Setting the density of TaVO5 (I4mm) through the choice of pressure

Question: at which pressure does the density of TaVO5 (I4mm) reach 4.40 g/cm³, within 0.01 g/cm³? We answer it with calculations using PBEsol in GPAW. The available settings are 0, 2, 4 and 6 GPa. There are no runs at any other setting.

The first run is at 0 GPa and gives 4.34 g/cm³.

Current value: too low. The physics says that pressure raises the density, so the next setting is 2 GPa, and it yields 4.41 g/cm³. That meets the target of 4.40 g/cm³ within the tolerance, which ends the search.